The aim is to locate the biaxial strain in the (0001) plane for which Sc2AlGaO6 (R3) has a volume per atom of 10.20 Å³, accurate to 0.02 Å³, and VASP calculations at the PBEsol level serve this purpose. In practice this question can only be addressed at -1.2, 0, +1.2 and +2.4 %, since these are the only settings at which runs are possible.

The search begins at +2.4 %, where the result is 10.48 Å³. The result so far was too high, and since stretching a crystal usually gives it more volume, the next run used 0 %, which gave 10.20 Å³. The result is therefore close enough to the target, and the search concluded after two runs.